**Finding a crystal with a chosen effective hole mass among crystals of four elements**

Which of 11 crystals of four elements has an effective hole mass of 1.238 mₑ, within 0.040 mₑ? To find out, we calculate the effective hole mass of one candidate after another with PBE+D3(BJ) in VASP. The following table lists the band gap of each candidate, taken from earlier calculations.

| candidate | structure | band gap (eV) |
|---|---|---|
| LuAgTeSe | R3m | 1.0 |
| Ag2Bi2SO3 | Imm2 | 0.4 |
| Al4TeSe2S | P31m | 1.1 |
| ZrHf2SeS5 | P3m1 | 0.4 |
| Al4Te2SeS | P31m | 0.9 |
| Bi3SbS4Br4 | Pm | 1.7 |
| AgPH2O2 | C2/m | 2.1 |
| NaAuICl | Pmm2 | 0.8 |
| Mg2PbI3Br3 | Pm | 2.4 |
| Al2GaSe2S | Cm | 1.2 |
| AlGa4In3Se8 | P3m1 | 0.6 |

Among crystals of four elements, a larger band gap has mostly gone together with a larger effective hole mass in earlier results. The search uses this as a guide.

Starting with LuAgTeSe, we obtain an effective hole mass of 0.230 mₑ.

That is below the target, so we choose Mg2PbI3Br3, whose band gap of 2.4 eV is larger. It gives 1.426 mₑ.

From a linear estimate through the last two results, the target lies near a band gap of 2.2 eV. The closest remaining candidate is AgPH2O2, at 2.1 eV, which gives 1.226 mₑ.

The search ends with AgPH2O2, whose result of 1.226 mₑ meets the target after three runs.